# Which of the films with (11-20) faces has the wanted ionisation energy

The task is to find which of 9 films with (11-20) faces has an ionisation energy of 6.120 eV, within 0.090 eV. We calculate the ionisation energy for one candidate at a time with PBE0@PBE in GPAW 26.7.0. Structure relaxation was done beforehand, using r2SCAN.

Here are the band gaps of the candidates, all from earlier calculations.

| candidate | crystal structure | film | band gap (eV) |
|---|---|---|---|
| Mg3Se2S(11-20) | P3m1 | 4.1 Å | 4.50 |
| CdTe(11-20) | wurtzite | 13.8 Å | 2.67 |
| MgTe(11-20) | wurtzite | 13.7 Å | 4.08 |
| RbBrO3(11-20) | R3m | 12.3 Å | 6.44 |
| KBiS2(11-20) | R-3m | 6.1 Å | 2.04 |
| NaSnP(11-20) | P6_3mc | 9.8 Å | 1.22 |
| Cd2TeSe(11-20) | P3m1 | 6.7 Å | 3.08 |
| MgCdSeS(11-20) | P3m1 | 10.4 Å | 3.54 |
| CaCN2(11-20) | R-3m | 5.6 Å | 4.19 |

For films with (11-20) faces, earlier results suggest that the band gap and the ionisation energy rise together: a larger band gap mostly means a higher ionisation energy. The choice of candidate follows this rule.

Our first candidate, MgTe(11-20), gives an ionisation energy of 6.721 eV. We are above the target. The next crystal, Cd2TeSe(11-20), has a smaller band gap (3.08 eV) and gives 6.473 eV. Drawing a straight line through the last two points, we expect the target near a band gap of 1.66 eV. We pick KBiS2(11-20) (2.04 eV), the nearest remaining, and get 4.973 eV. Fitting a straight line to the last two results gives a band gap of about 2.84 eV. The best match left is CdTe(11-20) (2.67 eV), which comes out at 6.147 eV. This is the crystal we were looking for, so the search stops here.